We are looking for a crystal among 11 crystals of space group P4/mmm whose density is 6.45 g/cm³, to within 0.10 g/cm³. Each candidate is calculated with PET-MAD-S 1.6 in UPET 0.3.1, one after the other. Below is the mean atomic mass of each candidate, which is available before any of the new calculations.

| candidate | mean atomic mass (u) |
|---|---|
| Mg2ZnCdO4 | 36.30 |
| CdSnTeSe | 109.42 |
| ScBN2 | 20.95 |
| Ba2NbInO6 | 57.84 |
| CsRbClF | 68.21 |
| BeHgS2 | 68.43 |
| ZnAl | 46.18 |
| Rb2Ge2H5Br | 40.11 |
| BaSrH4 | 38.16 |
| BaAgO2 | 69.30 |
| CuAu | 130.26 |

For crystals of space group P4/mmm, previous results suggest that the mean atomic mass and the density tend to rise together: a higher mean atomic mass mostly means a higher density. The search makes use of this.

A first run for CdSnTeSe yields 6.57 g/cm³.

Too high. We therefore moved to a lower mean atomic mass and took BaAgO2, with 69.30 u. It yields 6.86 g/cm³.

Here the rule of thumb fails. BaAgO2 moves away from the target, so more than the mean atomic mass matters. Since the value is too high, we picked CsRbClF, which has a lower mean atomic mass of 68.21 u. The result is 3.31 g/cm³.

This falls short of the target. A candidate with a higher mean atomic mass is needed, and BeHgS2, with a mean atomic mass of 68.43 u, gives 6.48 g/cm³.

This crystal is the one we were looking for, so the search stops here.